For BaZrO3 (cubic perovskite), find the pressure that gives a mean nearest-neighbour distance of 2.2652 Å, to within 0.0020 Å. You compute each setting with PBE in VASP. Only the settings 0, 3, 6 and 9 GPa are available for runs.

The search begins at 0 GPa, which gives 2.2935 Å. So far the result is too high. We know that pressure usually brings the atoms closer together. This tells us which side to search, and the next run uses 6 GPa, which gives 2.2654 Å. With this result the search is complete.